I search for the strain along [001] under uniaxial stress that gives GaAlN2 (P-4m2) a band gap of 4.35 eV, within 0.01 eV. The runs use G0W0@PBE in VASP 6.6.1. The structures come from an earlier relaxation with PBEsol, not with the method used here. I can run the calculations at -3, -2, -1 and 0 % and at no other settings.

At 0 %, the first run comes out at 4.31 eV.

A value below the target came from the very first run, which used an extreme setting. Only the settings on the opposite side are left, and −1 % is tried next, giving 4.35 eV. That is within the tolerance, and the search stops here.